The target is a bulk modulus of 51.74 GPa, within 1.00 GPa. The candidates are 12 crystals that contain phosphorus. Each run uses PET-MAD-S 1.6+D3(BJ) in UPET on one candidate. For each candidate, the formation energy is already known from previous calculations. The table collects these values.

```
candidate   structure  formation energy (eV/atom)
Al5SbAs3P         R3m                     -0.5091
Al2BAsP2        I-4m2                     -0.3335
Al6SbAs4P        C222                     -0.5293
In5Sb3P2          R3m                     -0.2143
In3SbAsP         Imm2                     -0.2804
Al4AsP3         P-43m                     -0.6819
Al4AsP3            Pm                     -0.6766
In4SbAs2P          Cm                     -0.2994
GaB5PN5            Cm                     -0.9991
AlIn7As2P6         C2                     -0.3975
CdHgPCl           R3m                     -0.3835
Al4SbAsP2        Pmm2                     -0.5134
```

The choice of candidates is guided by earlier results. For crystals that contain phosphorus, those with a higher formation energy mostly have a lower bulk modulus.

The first candidate is Al5SbAs3P. Its bulk modulus comes out as 67.57 GPa.

The result is too high. So the search turns to a higher formation energy. The choice is In3SbAsP, at -0.2804 eV/atom. Its result is 55.64 GPa.

This result is too high. A crystal with a higher formation energy is therefore next. This is In5Sb3P2, with a formation energy of -0.2143 eV/atom. It gives 51.48 GPa.

The target of 51.74 GPa is reached within the tolerance. This crystal is the answer, found after three runs.